Among 11 crystals that contain zinc, I searched for one with a net spin moment per atom within 0.030 μB of 0.844 μB, calculating the candidates one at a time with PBE in SIESTA.

The table below lists the mean nearest-neighbour distance of each candidate, taken from earlier calculations.

```
candidate	structure	mean nearest-neighbour distance (Å)
ZnCr2S4	spinel	2.39
Mn2ZnCd	P4/mmm	2.71
ZnCoO2	P3m1	1.99
ZnCuO2	P3m1	1.97
ZnCo3N	Pm-3m	2.03
Zn5CoO6	P3m1	2.00
MnZn4	Im-3m	2.42
Mn2ZnO4	I4_1/amd	1.95
MgZn2CuO4	P-42m	1.99
ZnCr2O4	I4_1/amd	1.99
ZnCoO2	R-3m	2.14
```

Among crystals that contain zinc, earlier results show that those with a larger mean nearest-neighbour distance mostly have a larger net spin moment per atom. I used this to guide the choice. For the first candidate, Mn2ZnO4, the net spin moment per atom is 0.000 μB. Since the result is too low, the next candidate has a larger mean nearest-neighbour distance. I chose ZnCr2S4 (2.39 Å), which gives 0.857 μB. This crystal is the one I was looking for.